Which biaxial strain in the (001) plane gives Sr2SnO4 (I4/mmm) a minimum direct gap of 2.938 eV, to within 0.007 eV? This is determined by calculations with PBEsol+D3 in SIESTA. The structures used here come from an earlier relaxation with PBEsol. Runs are possible at -0.5, 0, +0.5 and +1 % only.

Run 1, at +0.5 %: 2.976 eV. The value is too high, and a single point gives no direction. A second run at 0 % gives 3.020 eV. A linear estimate from the last two runs puts the target near +0.93 %. The next run is at +1 %, the closest setting available, and gives 2.933 eV. This is within the tolerance, and the search ends after three runs.